This report covers a search for the pressure that gives NaF (rock salt) a volume per atom of 11.289 Å³ within 0.060 Å³, based on PBEsol calculations in VASP. The available settings are limited to 0, 1.5, 3, 4.5 and 6 GPa, and no runs are possible in between.

The initial calculation is made at 0 GPa and returns 12.392 Å³. Status: the value is too high. It is known that pressure lowers the volume per atom. Setting 1.5 GPa lies on the side this indicates, and its result is 12.046 Å³. The last two runs, joined by a straight line, point to roughly 4.8 GPa. Run at 4.5 GPa: 11.487 Å³. A straight line through the last two runs reaches the target at about 5.6 GPa. The nearest available setting, 6 GPa, gives 11.254 Å³. This agrees with the target within tolerance, which ends the search.